The aim of this experiment is to find the share of Mg replaced by Hg at which MgZnO2 (P-4m2) has a lattice parameter c of 4.642 Å, with a tolerance of 0.040 Å. The runs use PBEsol in VASP 6.6.1. We can perform runs at 0, 33.3, 66.7 and 100 %, but at no other settings.

At 0 %, the starting point, the calculation gives 4.485 Å. The starting setting was the most extreme one available, and the value it produced was too low. It follows that the answer must lie among the settings on one side only. The next step therefore takes 66.7 %, with the result 4.845 Å.

The last two runs, joined by a straight line, point to roughly 29 %. The closest setting that can be used is 33.3 %, and it yields 4.641 Å. This value satisfies the tolerance, so the protocol stops at this point.